### Locating the biaxial strain in the (110) plane at which InAgSe2 (I-42d) reaches a set volume per atom

The aim is to find the biaxial strain in the (110) plane at which InAgSe2 (I-42d) has a volume per atom of 27.924 Å³, to within 0.020 Å³. Calculations use r2SCAN in VASP. The available runs cover -0.5, 0, +0.5 and +1 % and no other settings.

A first run at 0 % yields 28.067 Å³.

The current result is too high, and stretching a crystal usually gives it more volume. The search accordingly continues with -0.5 % and obtains 27.936 Å³. With this, the target is met and the search is complete.